### Finding the biaxial strain in the (001) plane that gives In6AsP5 (C222) a chosen mean nearest-neighbour distance

The aim is to find the biaxial strain in the (001) plane at which the mean nearest-neighbour distance of In6AsP5 (C222) reaches 2.558 Å, within 0.001 Å. Calculations with PET-MAD-S 1.6 in UPET 0.3.1 are used to answer this. At settings other than -2.4, -1.6, -0.8 and 0 %, no runs could be done.

Starting at 0 % gives a value of 2.564 Å. Up to this point the value was too high. It is known that stretching a crystal usually moves its atoms apart, so the search moved to -1.6 % and obtained 2.552 Å.

A linear estimate based on the last two runs points to about -0.80 %. We therefore run at -0.8 %, the closest available setting, and obtain 2.558 Å. This result, 2.558 Å at -0.8 %, lies close enough to 2.558 Å, and the search stops here.

The following table gives every run from this section in the order of calculation.

```
strain (%)  mean nearest-neighbour distance (Å)
0                                         2.564
-1.6                                      2.552
-0.8                                      2.558
```